Finding the biaxial strain in its plane that gives BiSbSe3 (single layer) a specified film height

The task is to find the biaxial strain in its plane at which the film height of BiSbSe3 (single layer) reaches 6.76 Å, within 0.01 Å. This is answered by calculations with PBEsol in VASP. The settings for which runs can be made are limited to 0, +0.75, +1.5 and +2.25 %. Values between or beyond these cannot be calculated.

The search begins at 0 %, where the result is 6.92 Å. The first run, at the extreme setting, gave a value that was too high, which leaves only one direction open. The run at +0.75 % comes next and yields 6.86 Å.

A straight line through the last two runs reaches the target at about +2.00 %. The nearest available setting is +2.25 %, which gives 6.75 Å. This lies within the tolerance of the target value, and no further runs are needed.